The task is to find, among 12 crystals that contain hafnium, one whose formation energy is -2.45 eV/atom to within 0.08 eV/atom. Each candidate is calculated in turn with PBE in Quantum ESPRESSO. For each candidate, the mean atomic mass is known in advance. It is listed here.

| candidate | mean atomic mass (u) |
|---|---|
| SrHfRu2Ge2 (Pmn2_1) | 102.25 |
| ZrHf3Ni7Ge6 (R-3m) | 86.67 |
| Hf3Mo3CN5 (P3m1) | 75.45 |
| Hf4PtSi3 (Pm) | 124.16 |
| HfSi2GeO8 (Pm) | 36.27 |
| HfMo2N3 (P-6m2) | 68.74 |
| Hf4AlNi4Sn (P4/m) | 109.44 |
| HfSi2SnO8 (Pmmm) | 40.11 |
| Hf3Si3N8 (Imm2) | 52.27 |
| LiLaHf3PbO9 (P3m1) | 68.83 |
| HfRuN2 (P-6m2) | 76.89 |
| HfTa5C6 (P-3m1) | 96.28 |

Among crystals that contain hafnium, a higher mean atomic mass mostly goes with a higher formation energy, according to earlier results. This helps us choose the next candidate.

1. A calculation for Hf4PtSi3 comes first and yields -0.84 eV/atom.
2. Too high. We therefore choose HfRuN2, whose mean atomic mass is lower (76.89 u), and find -0.17 eV/atom.
3. The value for HfRuN2 is further from the target than before. This shows that the mean atomic mass alone does not fix the result, and the search continues. We are above the target, so we move to HfSi2GeO8, with a lower mean atomic mass of 36.27 u. Its result is -2.46 eV/atom.

We have found the crystal we were looking for, which ends the search.